At which share of Na replaced by K would the mean nearest-neighbour distance of NaBr (rock salt) come to 3.27 Å, within 0.02 Å? We answered this with PBEsol runs in VASP. Only the settings 0, 25, 50, 75 and 100 % were accessible to the calculations.

At 50 %, the first result was 3.14 Å.

The result fell short of the target. To find the direction, a second run followed at 100 %, which gave 3.28 Å.

The value was within the tolerance, which ended the search.

Interpolated between the runs, 3.27 Å itself corresponded to about 96.4 %.